# Finding the biaxial strain in the (001) plane that gives Cu3AgO2 (Cmce) a chosen minimum direct gap

At which biaxial strain in the (001) plane does the minimum direct gap of Cu3AgO2 (Cmce) come to 0.504 eV, within 0.006 eV? We determine this with PBE in CP2K. Before these calculations, the crystal structures are relaxed with r2SCAN. Only the settings -2, -1, 0, +1 and +2 % are open to calculation.

The search begins at 0 %, where the result is 0.535 eV.

Since the result is too high and one run does not fix the direction, a second run follows at -1 %. It gives 0.505 eV.

This is close enough to the target of 0.504 eV, which ends the search after two runs.